The aim is to identify the biaxial strain in the (0001) plane for which LaLuRu6Si4 (P6/mmm) exhibits a volume per atom of 15.75 Å³ within 0.02 Å³. The calculations employ PET-OMAD-S as implemented in UPET. In the present work, only the settings -3, -2, -1 and 0 % were accessible to calculation.

The search starts at -2 % and returns 15.61 Å³. The current value is too low. As stretching a crystal usually gives it more volume, the appropriate next setting is -1 %, for which the calculation returned 15.76 Å³.

The value thus meets the target of 15.75 Å³ within the stated tolerance, and the search ends here after two runs. The interpolated setting for exactly 15.75 Å³ is approximately -1.07 %.